# Search over pressure for a target lattice parameter c in CO2 (rutile)

For CO2 (rutile), we vary the pressure until the lattice parameter c matches 4.502 Å within 0.010 Å. All runs use r2SCAN+rVV10 in the unnamed code. The available settings are limited to 0, 2, 4 and 6 GPa.

The search begins at 0 GPa, which gives 4.602 Å.

So far the result is too high. From physics, pressure usually shortens the lattice parameters. This points to 4 GPa, and the run gives 4.433 Å.

A straight line through the last two runs reaches the target at about 2.4 GPa. The nearest available setting is 2 GPa, which gives 4.506 Å.

This value is within the tolerance, which ends the search.